### Finding the strain along [110] under uniaxial stress that gives ZrN (rock salt) its target volume per atom

The question for ZrN (rock salt) is at which strain along [110] under uniaxial stress its volume per atom reaches 11.733 Å³, within 0.008 Å³. We answer it with PET-OMAD-S calculations in UPET. The settings available for runs are -1, 0, +1 and +2 %, and only those.

Starting point: 0 %, which gives 11.778 Å³. So far the result is too high. We know that stretching a crystal usually gives it more volume, so that points to −1 % as the next setting. It gives 11.730 Å³. The search ends here, since this is within the tolerance. Total: two runs.